# Finding the pressure that gives AlGa2P2N (Imm2) the wanted minimum direct gap

Using PBE in VASP, I search for the pressure at which the minimum direct gap of AlGa2P2N (Imm2) equals 0.52 eV, within 0.01 eV. For this question, I am limited to 0, 5, 10 and 20 GPa.

I start with a run at 5 GPa and obtain 0.46 eV.

The value so far is too low, but I do not yet know which way to go. A second run at 20 GPa gives 0.62 eV.

A straight line through the last two runs reaches the target at about 10.6 GPa. The nearest setting available is 10 GPa, which gives 0.52 eV.

This is within the tolerance, so the search ends here.